### Which of the crystals of space group R3m has the wanted minimum optical phonon frequency

Among 8 crystals of space group R3m, we look for one with a minimum optical phonon frequency of 60 cm⁻¹, within 3 cm⁻¹. The minimum optical phonon frequency is calculated for one candidate at a time with MACE-MPA-0 in MACE. The table below gives the volume per atom for each candidate, taken from earlier calculations.

| candidate | volume per atom (Å³) |
|---|---|
| Ta3Co7Mo3 | 13.06 |
| MnCoNi2 | 11.68 |
| Zr2AuRhSn2 | 22.26 |
| GaInS2 | 22.64 |
| GdTlTeSe | 33.17 |
| AlBP2 | 16.06 |
| Mg5Te4Se | 32.73 |
| Zr2AuIrSn2 | 22.43 |

Earlier results for crystals of space group R3m show that those with a larger volume per atom mostly have a lower minimum optical phonon frequency. This trend guides the choice among the candidates.

The calculation for GaInS2, the first candidate, gives 35 cm⁻¹. The last result lies below the target, which calls for a smaller volume per atom. The candidate AlBP2, at 16.06 Å³, yields 130 cm⁻¹. A linear estimate from the two latest results suggests a volume per atom of roughly 20.91 Å³. Among those not yet tried, Zr2AuRhSn2 is nearest, with 22.26 Å³. Its result is 69 cm⁻¹. Following a straight line through the latest pair of results gives a volume per atom of about 23.17 Å³. At 22.43 Å³, Zr2AuIrSn2 is the closest candidate left, and it gives 62 cm⁻¹. This result is within the tolerance, and so this crystal is the answer to the search.